# Finding the biaxial strain in the (0001) plane that gives GdAgGe (P-62m) the desired density

The aim here is to find the biaxial strain in the (0001) plane at which the density of GdAgGe (P-62m) reaches 9.119 g/cm³ within 0.010 g/cm³, using PBEsol calculations in VASP 6.6.1. Runs are available at -0.8, 0, +0.8 and +1.6 % and at no other settings, which means the setting in question can only be one of these.

A first calculation at 0 % yields 9.194 g/cm³. It is known that stretching a crystal usually lowers its density. With the current value too high, this pointed the search toward +1.6 %, and the run there gave 9.039 g/cm³.

Drawing a straight line through the two most recent points puts the target at roughly +0.77 %, and the run at +0.8 %, the nearest available setting, yields 9.115 g/cm³. This lies within the tolerance, so the search ends here after three runs.